Search among films that contain bromine for a target electron affinity

We search 13 films that contain bromine for an electron affinity of 4.4 eV, within 0.1 eV. Each candidate is calculated in turn with HSE06@PBE in GPAW. Before these calculations, all structures had been relaxed with PBE.

For each candidate, the band gap from earlier calculations is shown in the table.

```
candidate         crystal structure                               film  band gap (eV)
Cs2SnI4Br2(101)              I4/mmm                              6.8 Å          1.597
K2PtBr6(111)                  Fm-3m                             18.3 Å          2.273
CsPbBr3(010)                   Pnma                              4.7 Å          4.645
Si4Br(111)                        –  13 Å, H-capped, Br at the surface          1.503
Cs2PtBr6(110)                     –             8 Å, Br at the surface          2.749
Li3AgBrCl3(100)                I4mm                              5.2 Å          4.739
Sr2IBrCl2(11-20)                R3m                              7.2 Å          4.654
Cd3Br2F4(111)                     –            10 Å, Br at the surface          3.115
K3BrCl2(11-20)                P-6m2                              4.5 Å          5.704
Cs2BrCl(10-10)                 R-3m                              7.4 Å          4.702
CsKBr2(11-20)                  R-3m                              7.4 Å          4.622
Ag3BrCl2(100)                  Immm                              8.0 Å          2.563
SrCaBr4(11-20)                 R-3m                              5.2 Å          4.997
```

Earlier data on films that contain bromine show a trend. A larger band gap mostly comes with a smaller electron affinity. The first candidate is SrCaBr4(11-20). Its electron affinity comes out at 2.0 eV. The result falls short of the target. We move to Ag3BrCl2(100), with a smaller band gap of 2.563 eV, and get 4.3 eV. This crystal is the one that was looked for.